**Searching among films that contain barium for a chosen electron affinity**

We look for a crystal with an electron affinity of 2.985 eV, within 0.100 eV, among 8 films that contain barium. Each candidate is calculated separately with PBE, using SIESTA. Before these calculations, all structures were relaxed with PBEsol.

The band gap of each candidate is already known from earlier calculations and is listed in the table below.

```
candidate       crystal structure    film  band gap (eV)
BaZrS3(001)                  Pnma  10.4 Å          0.914
BaHfTe3(100)                 Pnma  16.1 Å          0.717
BaLa2ZrO6(001)             P2_1/c   6.0 Å          3.015
BaSrPI(11-20)                 R3m   9.2 Å          1.579
BaTe(110)               rock salt  14.7 Å          1.785
BaCSNCl(010)               P2_1/m   9.2 Å          4.063
Ba3In2O6(101)              I4/mmm   8.2 Å          1.165
Ba2LaTaO6(010)               C2/m  12.1 Å          2.812
```

Earlier results for films that contain barium show that those with a larger band gap mostly have a smaller electron affinity. This trend guides the choice of the next candidate.

The search starts with BaSrPI(11-20). Its calculated electron affinity is 1.076 eV. As the result falls short of the target, we turn to a crystal with a smaller band gap, namely BaZrS3(001) (0.914 eV), which yields 4.754 eV. Joining the last two results with a straight line points to a band gap of about 1.234 eV. Among those still untried, Ba3In2O6(101) (1.165 eV) is nearest, and its result is 3.049 eV. This is the crystal the search was looking for, so no further candidates need to be checked.